HfTiO4 (Pc): setting the volume per atom by strain along [100] under uniaxial stress

The question is which strain along [100] under uniaxial stress brings the volume per atom of HfTiO4 (Pc) to 11.044 Å³, within 0.004 Å³. Calculations with PBE in VASP 6.6.1 answer it. The available settings are -1, -0.5, 0, +0.5 and +1 %. No others can be run.

The search starts at -1 %. The result is 10.978 Å³. The value so far is too low. It is known that stretching a crystal usually gives it more volume. This points to -0.5 %. The run there gave 10.999 Å³.

Fitting a straight line to the last two points puts the target at about +0.57 %. The run at +0.5 %, the nearest option, gives 11.042 Å³. This matches the target within the tolerance. The search ends here.

Below is the full list of runs, from first to last.

| strain (%) | volume per atom (Å³) |
|---|---|
| -1 | 10.978 |
| -0.5 | 10.999 |
| 0.5 | 11.042 |